At which share of O replaced by S does the formation energy of Ge2SnO6 (C2) come to -1.296 eV/atom, to within 0.070 eV/atom? Calculations with MACE-MPA-0+D3(BJ) in MACE are used to find out. Permitted settings for the runs: 0, 33.3, 66.7, 83.3 and 100 %.

The first run, at 66.7 %, gives -0.763 eV/atom. The value lies above the target. To fix the direction, a further run at 83.3 % is made. It gives -0.550 eV/atom. A linear estimate from the last two points puts the target near 25 %. The run at 33.3 %, the closest available setting, gives -1.263 eV/atom. This meets the target of -1.296 eV/atom within the tolerance, and the search stops here.